**Finding the thickness of a film with (110) faces that gives Al2CoNi (P4/mmm) a chosen surface energy**

For Al2CoNi (P4/mmm), a surface energy of 1.462 J/m² is targeted, with a tolerance of 0.010 J/m². The thickness of a film with (110) faces is varied, and each setting is calculated with SevenNet-0 in SevenNet. The available runs cover the settings 4.1, 6.1, 8.2 and 10.2 Å. No other setting can be run.

The first run, at 4.1 Å, gives 1.777 J/m².

The first run was made at an extreme setting. Its result was too high. This left only the settings on one side as candidates. The next choice was 6.1 Å, which gave 1.541 J/m².

The change was in the right direction but insufficient. The search continues at 8.2 Å, which yields 1.468 J/m².

This value is within the tolerance. The search ends after three runs.